This search goes through 12 crystals of three elements, one at a time, until one shows a maximum zone-centre phonon frequency without LO shift of 294.1 cm⁻¹ within 20.0 cm⁻¹. Method: MACE-MPA-0+D3(BJ) in MACE. Candidates with their known mean atomic mass:

| candidate | structure | mean atomic mass (u) |
|---|---|---|
| LiInO2 | R-3m | 38 |
| HgSiO3 | C2/m | 55 |
| AlIn3O6 | Cm | 47 |
| Ti2GeO6 | C222 | 29 |
| Ce3HfO8 | C2/m | 61 |
| MgZn3S4 | P3m1 | 44 |
| GaAlSb2 | Pmn2_1 | 85 |
| P8Se11O | P1 | 57 |
| Zn5HgS6 | P3m1 | 60 |
| MgGeO3 | R32 | 29 |
| Bi4Sb2Te9 | C2/m | 149 |
| GaInO3 | Cmc2_1 | 47 |

Earlier results for crystals of three elements show that those with a higher mean atomic mass mostly have a lower maximum zone-centre phonon frequency without LO shift. This guides the choice.

First candidate: HgSiO3, with a maximum zone-centre phonon frequency without LO shift of 918.4 cm⁻¹.

Since the value is too high, GaAlSb2 is tried next for its higher mean atomic mass of 85 u. It gives 301.8 cm⁻¹.

Found after two runs: this crystal is within the tolerance of the target value.